From a set of 8 crystals of three elements, a crystal with a Young's modulus of 248 GPa is sought, with a tolerance of 6 GPa. The Young's modulus is computed for one candidate at a time using HISS in the unnamed plane-wave code.

The following table gives the volume per atom of each candidate, taken from previous calculations.

```
candidate              volume per atom (Å³)
TiNiGe (half-Heusler)                 14.46
VSnO4 (Cmmm)                          10.63
TiPtGe (half-Heusler)                 17.18
Al2CuIr (Heusler)                     13.25
Y3GaO (Pm-3m)                         20.53
Mg3ZnSi2 (Pn-3m)                      20.11
MgZnS2 (P3m1)                         21.04
In3BN4 (P-43m)                        12.14
```

Previous calculations on crystals of three elements show a tendency for the Young's modulus to be lower when the volume per atom is larger. This tendency informs the choice of the next candidate.

1. The first candidate is Y3GaO, whose Young's modulus comes out as 133 GPa.
2. Being below the target, this result points to a crystal with a smaller volume per atom. TiNiGe, whose volume per atom is 14.46 Å³, gives 253 GPa.

This crystal meets the criterion, and no further candidates need to be examined.